This record covers a search among 8 films that contain magnesium for an ionisation energy of 4.2 eV within 0.1 eV. The ionisation energy of each candidate was calculated individually, using HSE06 in VASP. All calculations used structures previously relaxed at the PBEsol level.

Earlier calculations had given the following values of band gap for the candidates.

\begin{tabular}{lrrr}
\hline
candidate & crystal structure & film & band gap (eV) \\
\hline
MgZnHgTe3(11-20) & P3m1 & 9.0 Å & 2.19 \\
MgZnHg3Te5(100) & Imm2 & 9.1 Å & 1.72 \\
Mg3P2(10-11) & P-3m1 & 12.5 Å & 2.13 \\
MgScGa(110) & – & 9 Å, Sc at the surface & 0.41 \\
Mg5Se2S3(010) & Cm & 8.2 Å & 4.01 \\
Mg2Cd3O5(001) & – & 12 Å, Mg at the surface & 1.80 \\
Ca2MgO3(001) & – & 14 Å, Mg at the surface & 4.37 \\
Mg4ZnO5(100) & – & 9 Å, Mg at the surface & 1.21 \\
\hline
\end{tabular}

Previous results for films that contain magnesium had shown that a larger band gap was mostly accompanied by a higher ionisation energy, and the next pick was based on this.

The first candidate was Mg5Se2S3(010), with an ionisation energy of 7.0 eV. Since the value exceeded the target, MgScGa(110) was chosen for its smaller band gap of 0.41 eV. The result was 4.2 eV. The requirement was met, and no further crystals were examined.